## Finding the right minimum optical phonon frequency among crystals of 5 elements

To find which of 11 crystals of 5 elements has a minimum optical phonon frequency of 42.5 cm⁻¹ within 2.0 cm⁻¹, we run PET-OMat-S calculations in UPET, one candidate at a time.

Each candidate's bulk modulus has been calculated before, and the values are gathered here.

| candidate | structure | bulk modulus (GPa) |
|---|---|---|
| MnAl5Co2CuPt | Pm | 134.7 |
| GaB3Sb2AsP | Pm | 92.0 |
| Ga2In2SbAs2P | Pmm2 | 51.4 |
| Li6Zn2Ir6GeSn | Fmm2 | 132.5 |
| CaScBiTe2Se2 | P2/m | 35.3 |
| Sr2CaMgCu4As4 | C2/m | 62.2 |
| ZnCuAgSiTe4 | I-4 | 46.0 |
| MgScGaSnN4 | Pm | 129.3 |
| Mg2MnNi4RhC2 | I4/mmm | 169.1 |
| AlGaIn2Sb3As | Cm | 44.1 |
| Ru2PbAs2H2O10 | C2/m | 86.2 |

Earlier work on crystals of 5 elements suggests a helpful rule for them: where the bulk modulus is higher, the minimum optical phonon frequency is mostly higher as well. This guides the choice.

Starting with AlGaIn2Sb3As, the calculation gives 36.6 cm⁻¹. The last result is too low, which points to a crystal with a higher bulk modulus. For Ga2In2SbAs2P, with 51.4 GPa, we get 49.9 cm⁻¹. That is too high, so we turn to a crystal with a lower bulk modulus: ZnCuAgSiTe4, whose bulk modulus is 46.0 GPa. It gives 42.0 cm⁻¹. That settles it: this is the crystal the search set out to find.